# Finding the strain along [111] under uniaxial stress that gives Sr2LiReO6 (Fm-3m) a target density

Which strain along [111] under uniaxial stress brings the density of Sr2LiReO6 (Fm-3m) to 6.35 g/cm³, within 0.01 g/cm³? The answer is sought with r2SCAN in the unnamed plane-wave code. Calculations are available only at the following settings: 0, +1, +2 and +3 %.

The first run, at +2 %, gives 6.31 g/cm³. So far the result is too low. It is known that stretching a crystal usually lowers its density. The search therefore continues with +1 % and obtains 6.35 g/cm³. The search is complete, since the result now meets the target of 6.35 g/cm³ within the tolerance. It used two runs.